### Finding the pressure that gives GeO2 (rutile) a wanted volume per atom

We want the volume per atom of GeO2 (rutile) to come to 9.282 Å³, within 0.020 Å³, by changing the pressure. Calculations with vdW-DF-cx in SIESTA show when it does. Only the settings 0, 3, 6, 9 and 12 GPa are available for runs.

We start at 0 GPa and get 9.767 Å³. The value is too high. Since pressure lowers the volume per atom, the next setting to try is 6 GPa, which gives 9.500 Å³. A straight line through the last two runs reaches the target at about 10.9 GPa. The nearest available setting is 12 GPa, which gives 9.269 Å³. That is close enough to the target of 9.282 Å³, and we are done after three runs.